We search 8 crystals of space group Cm that contain chlorine for a formation energy of -1.297 eV/atom, within 0.040 eV/atom. One candidate is calculated at a time, with PET-OMat-S+D3(BJ) in UPET. The table lists the mean nearest-neighbour distance of each candidate from earlier calculations.

```
candidate   mean nearest-neighbour distance (Å)
BiPN2Cl4                                  1.982
Rb2Au2I5Cl                                2.771
MgHgBr2Cl2                                2.612
NbBr2Cl2                                  2.454
MgCdBr2Cl2                                2.600
MgPbBr2Cl2                                2.649
Be2Br3Cl                                  2.108
SbPN2Cl4                                  1.928
```

The choice follows a trend seen in earlier results for crystals of space group Cm that contain chlorine. When the mean nearest-neighbour distance is larger, the formation energy is mostly lower.

First candidate: BiPN2Cl4. Result: -0.338 eV/atom. Above the target, so we move to a larger mean nearest-neighbour distance. MgPbBr2Cl2 has 2.649 Å and gives -1.594 eV/atom. By a straight line through the last two points, the target lies at a mean nearest-neighbour distance near 2.491 Å. We pick NbBr2Cl2, with 2.454 Å. It gives -1.341 eV/atom. Below the target, so we move to a smaller mean nearest-neighbour distance. Be2Br3Cl has 2.108 Å and gives -1.339 eV/atom. After four runs, the search stopped without a hit. The expected range for the mean nearest-neighbour distance is 1.982 Å to 2.108 Å. This follows from the results and the rule used to pick candidates. No untried candidate is inside this range. The best result was -1.339 eV/atom, for Be2Br3Cl.